What share of As replaced by Sb gives Ga2InAs2P (Imm2) the wanted lattice parameter a

I want the share of As replaced by Sb at which Ga2InAs2P (Imm2) has a lattice parameter a of 6.98 Å, to within 0.02 Å. The runs are LDA calculations in CP2K. I can only run the calculations at 0, 25, 50, 75 and 100 %.

Starting point: 75 %, giving 7.25 Å. Too high. With a single run I cannot tell the direction, so I make a second run at 50 %, which gives 7.16 Å. Still short of the target in the same direction, so next is 0 %. Result: 6.98 Å. This is close enough to 6.98 Å, and the search ends.